Sheets that contain oxygen screened for a target ionisation energy

The question addressed here is which of 13 sheets that contain oxygen reaches an ionisation energy of 8.24 eV, with a tolerance of 0.20 eV. It is answered by calculating the ionisation energy with HSE06@PBE in GPAW 26.7.0, candidate by candidate. The crystal structures had been relaxed with PBE+D3(BJ) before these calculations were performed.

Earlier calculations provide the band gap for every candidate, as given in the following table.

```
candidate          form  band gap (eV)
InBrO          2 layers           3.27
Mg4H2O5    single layer           4.16
AlClO          3 layers           7.30
PtO2           2 layers           3.04
ZnWO4          2 layers           5.25
WMoO4          2 layers           1.76
Li4I2O         2 layers           5.53
Ge2CO2     single layer           3.05
Nb2O5      single layer           4.82
MgZnH4O4   single layer           4.36
ZrMo2O8        2 layers           5.04
ZnSn2O3        2 layers           1.84
PbO            4 layers           2.72
```

For sheets that contain oxygen, previous results show a tendency for the ionisation energy to be higher where the band gap is larger. This is used to guide the search. The first candidate is ZnWO4, whose ionisation energy comes out as 8.91 eV. Too high, so Nb2O5 is tried next, with a smaller band gap of 4.82 eV. Its result is 10.43 eV. For Nb2O5 the value moved in the wrong direction. This indicates that the band gap does not fully determine the result, and the search goes on. With the value too high, PtO2 is chosen next for its smaller band gap of 3.04 eV. The calculation returns 8.12 eV. This is close enough to the target of 8.24 eV, and the search concludes with this crystal after three runs.